Here 11 crystals that contain oxygen are checked one at a time for a mean nearest-neighbour distance of 2.0299 Å, to within 0.0090 Å, using MACE-MPA-0 in MACE 0.3.16. The mean atomic mass of each candidate is known in advance and listed here.

| candidate | structure | mean atomic mass (u) |
|---|---|---|
| LiBiO3 | C2/c | 52.78 |
| Ge2N2O | Imm2 | 37.85 |
| FeBO3 | R-3c | 22.93 |
| ZrAl2O5 | Cmcm | 28.15 |
| RbLiTa2O6 | Amm2 | 55.03 |
| Mg3SnO4 | Cm | 31.95 |
| Zn2SiSnO6 | R-3 | 37.35 |
| SiGeCSO | Cc | 32.16 |
| ScAlSb2O6 | R3m | 41.15 |
| MgZn2O3 | Cm | 33.84 |
| SrZrAl2O6 | I-42m | 32.88 |

In earlier results for crystals that contain oxygen, the mean nearest-neighbour distance was mostly larger where the mean atomic mass was higher. This helps decide which candidate to try.

We start with FeBO3 and get 1.5206 Å. Since the result is too low, we turn to RbLiTa2O6, which has a higher mean atomic mass (55.03 u). It gives 2.0312 Å. With 2.0312 Å, RbLiTa2O6 is close enough to 2.0299 Å. The search took two runs.